## Crystals that contain silicon: picking a crystal by its effective electron mass

Find one of 14 crystals that contain silicon whose effective electron mass is 0.32 mₑ, within 0.03 mₑ. You compute the candidates one after another using PBE in VASP.

We start from known values. The next table gives the band gap of each candidate from earlier work.

| candidate | structure | band gap (eV) |
|---|---|---|
| Si2CN4 | Aea2 | 4.37 |
| Si3Ge2O10 | C2 | 4.40 |
| SiO2 | C2 | 5.64 |
| ZrSiSnO6 | P2 | 3.47 |
| Si5PbN8 | I-4 | 1.96 |
| SnSiO4 | F222 | 2.51 |
| Li2MgSi2O6 | R-3 | 3.50 |
| SiGeSn2O8 | C2 | 2.62 |
| SiS2 | P6_222 | 1.86 |
| LuInSi2O7 | C2 | 3.34 |
| SiGeO4 | P-42_1m | 2.63 |
| SiGeSnO6 | P2 | 2.76 |
| SiGe2SnO8 | P2 | 1.80 |
| K2MgSiO4 | F-43m | 2.82 |

Earlier results for crystals that contain silicon show that a larger band gap mostly goes with a larger effective electron mass. We use this to choose the next candidate.

The first candidate is Si2CN4, and its effective electron mass comes out as 1.05 mₑ.

To bring the value down, you take SiGe2SnO8, with a smaller band gap (1.80 eV), and obtain 0.23 mₑ.

A straight line through the last two results puts the target at a band gap of about 2.08 eV. Of the candidates left, Si5PbN8 comes nearest with 1.96 eV, and it gives 0.49 mₑ.

Since the value exceeds the target, SiS2 comes next, with a smaller band gap of 1.86 eV. It gives 0.31 mₑ.

The value is close enough to 0.32 mₑ, so this crystal is the answer.